## Locating a chosen band gap within crystals of space group R3

Which of 14 crystals of space group R3 has a band gap of 2.45 eV, within 0.20 eV? To answer this, I calculated the band gap of one candidate after another with optB88-vdW in VASP. The crystal structures had been relaxed with PBE before these calculations.

Each candidate's mean atomic mass is known in advance, as shown in the table below.

| candidate | mean atomic mass (u) |
|---|---|
| Li2HfWO6 | 47 |
| Li2TiWO6 | 34 |
| Li2ZrWO6 | 38 |
| TiRu2BiO6 | 55 |
| Sc2RuBiO6 | 50 |
| Al3GaO6 | 25 |
| Li2WSnO6 | 41 |
| AlGa2N3 | 35 |
| LuAl3O6 | 35 |
| TiAlRuBiO6 | 48 |
| Sc3GaO6 | 30 |
| TiAl2BiO6 | 41 |
| TaNbAg2O6 | 59 |
| Ti2MnNiO6 | 31 |

For crystals of space group R3, earlier calculations show that the band gap mostly falls as the mean atomic mass rises: a higher mean atomic mass usually comes with a smaller band gap. This guided my choice.

Starting with TiAlRuBiO6, I obtain 1.21 eV.

Because this is too low, I picked Li2WSnO6 next, with a lower mean atomic mass (41 u). The calculation yields 2.58 eV.

This crystal is therefore the one I was looking for.